Calculations with PET-OMAD-S in UPET were used to determine at which biaxial strain in the (001) plane the volume per atom of Ge2SiN4 (P2_1/m) came to 11.848 Å³, within 0.010 Å³. Runs could be performed only at 0, +0.5, +1 and +1.5 %.

The first value obtained, at 0 %, was 11.711 Å³. The value so far was too low. Since stretching a crystal usually gives it more volume, the next run used +0.5 %, which gave 11.783 Å³.

A linear estimate from the last two runs put the target at about +0.95 %, so the next run was made at the nearest available setting, +1 %. It gave 11.854 Å³. The result lay within the tolerance of the target, so the search for 11.848 Å³ was complete after three runs.